Calculations with PBE in VASP 6.6.1 were used to find at which biaxial strain in the (0001) plane the minimum direct gap of AlIn3O6 (R3) came to 1.715 eV, within 0.020 eV. The runs were restricted to the following settings: -1.2, 0, +1.2 and +2.4 %.

Starting at 0 %, the calculation returned 1.665 eV.

With the result too low and no direction yet known, the next run was placed at -1.2 %. It gave 1.750 eV.

No setting met the tolerance. The target of 1.715 eV fell between the results for the neighbouring settings -1.2 % and 0 %, yet both missed it. -1.2 % came closest, at 1.750 eV. Linear interpolation between the two placed the target at about -0.7 %.